**Finding the share of B replaced by Ga that gives BN (P-6m2) a target lattice parameter c**

At which share of B replaced by Ga does the lattice parameter c of BN (P-6m2) reach 6.2588 Å, within 0.0400 Å? Calculations with rev-vdW-DF2 in VASP answer this. Calculations can be run at 0, 16.7, 50 and 83.3 % and at no other settings.

Starting at 83.3 %, the result is 6.1487 Å.

The first run was made at an end of the range, and its value falls short of the target. This leaves settings on one side only, and 16.7 %, run next, gives 6.4682 Å.

A straight line through the last two runs reaches the target at about 60 %. The nearest available setting, 50 %, gives 6.3628 Å.

The search ends without a match: the results for 50 % and 83.3 %, adjacent settings, lie on either side of 6.2588 Å, yet both miss the tolerance. 50 % comes closest, giving 6.3628 Å. Interpolating linearly between them gives about 66 %.